Which of the crystals that contain manganese has the wanted mean nearest-neighbour distance

Among 12 crystals that contain manganese, one with a mean nearest-neighbour distance of 1.977 Å is sought, within 0.030 Å. The mean nearest-neighbour distance comes from PBEsol runs in VASP, one candidate after the other. Known mean atomic mass of the candidates:

```
candidate,mean atomic mass (u)
MnHgTe2 (R3m),127.68
BaYMnCuO5 (P4mm),47.19
Mn3Zn2O5 (I4/mmm),37.56
MnNi6Pd5 (P4/mmm),78.27
MnPd7 (Cmmm),99.98
Mn5SeS4 (R3m),48.19
MnZn6 (Cmmm),63.89
MnNi6Sn (P4/mmm),65.73
YMnS3 (cubic perovskite),48.00
Mn4Al3 (I4/mmm),42.96
Ta2VMn3Sn2 (Amm2),101.88
Ca3Mn2O7 (Cmcm),28.51
```

Earlier results for crystals that contain manganese show that those with a higher mean atomic mass mostly have a larger mean nearest-neighbour distance. This guides the choice of candidate.

Starting with MnHgTe2 gives 2.717 Å. Too high. Next comes Mn3Zn2O5, with a lower mean atomic mass of 37.56 u. Result: 2.135 Å. The last result is too high. A lower mean atomic mass points to Ca3Mn2O7 (28.51 u), which gives 1.981 Å. A match. Search finished after three runs.